**Screening crystals of space group P2_1/m for a given minimum direct gap**

Which of 11 crystals of space group P2_1/m has a minimum direct gap of 4.23 eV, within 0.10 eV? We answer this by calculating the minimum direct gap of one candidate after another with LDA in GPAW. The geometries entering these calculations had been relaxed with PBEsol. The candidates and their known mean atomic mass are as follows.

```
candidate  mean atomic mass (u)
KClO3                     24.51
KBrO3                     33.40
TaVO5                     44.56
K2BiPCO7                  36.85
TaVS5                     56.03
MgSnO2                    43.75
Si2GeN4                   26.40
KIO3                      42.80
ZrHfO4                    55.62
BaSrI2F2                  86.12
CuBiO2                    76.13
```

Earlier results for crystals of space group P2_1/m link a higher mean atomic mass to a smaller minimum direct gap in most cases, and the candidates are chosen accordingly. As the first candidate, ZrHfO4 has a minimum direct gap of 4.09 eV. The value is too low. We therefore turn to TaVO5, whose mean atomic mass is lower at 44.56 u, and obtain 1.57 eV. The value for TaVO5 lies further from the target than expected from the mean atomic mass. This shows that the mean atomic mass is not all that counts. The search proceeds. To raise the result, we select KClO3, with a lower mean atomic mass of 24.51 u. Its value is 5.32 eV. Drawing a straight line through the last two points gives a mean atomic mass of about 30.34 u for the target. KBrO3, with 33.40 u, is the nearest of those left and gives 4.19 eV. The value for KBrO3, 4.19 eV, meets the target of 4.23 eV after four runs.